To find a crystal among 17 crystals of space group Cmcm with a bulk modulus of 30.19 GPa (within 6.00 GPa), candidates were calculated one after another at the PET-OMAD-S level using UPET. For each candidate, the table below gives the mean nearest-neighbour distance obtained in earlier calculations.

| candidate | mean nearest-neighbour distance (Å) |
|---|---|
| Ca2AuN | 2.4878 |
| YSc2In2N5 | 2.2628 |
| SrCaZnN2 | 2.0682 |
| ZrNi | 2.6174 |
| SiGe2 | 2.3851 |
| YGa | 2.8012 |
| NaMg2 | 3.1845 |
| AlMoB | 2.1490 |
| VAlO4 | 1.7356 |
| Cu2AuSn | 2.6654 |
| Al2Cu | 2.6585 |
| ZrPt | 2.7502 |
| ZrSi | 2.5876 |
| LaPt | 2.9814 |
| Zr3AlN | 2.3747 |
| K2AuSb | 3.0872 |
| SrSn | 3.1748 |

Earlier results for crystals of space group Cmcm show that those with a larger mean nearest-neighbour distance mostly have a lower bulk modulus. This guides the choice among the candidates.

1. We began with Al2Cu, whose bulk modulus comes out as 97.48 GPa.
2. With the result above the target, we turned to SrSn, whose mean nearest-neighbour distance of 3.1748 Å is larger, and found 33.39 GPa.

The search therefore ends with this crystal, which is the one that was sought.